**Net spin moment per atom of crystals of space group P3m1 and selection of a candidate**

Among 12 crystals of space group P3m1, a crystal with a net spin moment per atom of 0.731 μB ± 0.060 μB is sought. Candidates are calculated one after another using SIESTA at the PBE level. These calculations start from structures relaxed with a different method, PBEsol.

Earlier calculations provide the density of states near the Fermi level for every candidate, as shown below.

| candidate | DOS within 0.2 eV of the Fermi level (states/eV per atom) |
|---|---|
| Co2NiPt | 0.858 |
| FeCoNi | 1.160 |
| CoNiCu | 1.037 |
| Ti2Si3Sn2C3 | 0.552 |
| Al3CoPt4 | 0.619 |
| CoNi2Cu | 1.116 |
| Fe3Ni2Pt | 0.795 |
| AlCoRh | 0.899 |
| VSi4C5 | 0.188 |
| Fe3CoNi2 | 0.813 |
| Co2Ni2PdPt | 1.177 |
| AlCoAu | 0.735 |

The choice of candidates is guided by earlier results for crystals of space group P3m1, in which a higher density of states near the Fermi level mostly goes with a larger net spin moment per atom.

A first calculation for Co2Ni2PdPt gave a net spin moment per atom of 0.929 μB.

As the last result is too high, CoNi2Cu, with a lower density of states near the Fermi level (1.116 states/eV per atom), was calculated next and gave 0.696 μB.

This crystal reproduces 0.731 μB within the tolerance and is therefore the one that was looked for.